Thickness of a film with (110) faces as a control on the band gap of CdSe (zinc blende)

Calculations with LDA in PySCF are used to determine the thickness of a film with (110) faces at which CdSe (zinc blende) has a band gap of 1.17 eV, to within 0.04 eV. The crystal structures entering these calculations had been relaxed with PBEsol in a prior step. It should be kept in mind that the calculations were restricted to 4.3, 6.5, 8.6 and 10.8 Å.

A first calculation at 6.5 Å gives a value of 1.43 eV. Being above the target, this result calls for a second run to fix the direction. At 4.3 Å, the value is 1.91 eV.

The direction of that step was wrong. Trying 8.6 Å on the other side instead, the result is 1.31 eV. The change was in the right direction but too small, so we go on to 10.8 Å and obtain 1.14 eV. With the result now inside the tolerance, the search ends. It required four runs in all.